**Tuning the effective electron mass of ZnGeP2 (P-4m2) by share of Ge replaced by Si**

For ZnGeP2 (P-4m2), the effective electron mass should reach 0.18 mₑ, give or take 0.01 mₑ. The setting varied is the share of Ge replaced by Si, and each run uses r2SCAN-L in VASP 6.6.1. Each crystal structure had first been relaxed with HSE06, and these calculations build on that. Runs are available only at the following settings: 0, 33.3, 66.7 and 100 %.

The first calculation is done at 66.7 % and comes out at 0.23 mₑ.

Too high so far. To find out which way to move, a second run is done at 100 %, with a result of 0.40 mₑ.

The step went in the wrong direction, so the search turns around to 33.3 %, which gives 0.20 mₑ.

The last step went the right way but not far enough, so the next run goes further, to 0 %. It gives 0.18 mₑ.

This result is close enough to the target of 0.18 mₑ, and the search stops after four runs.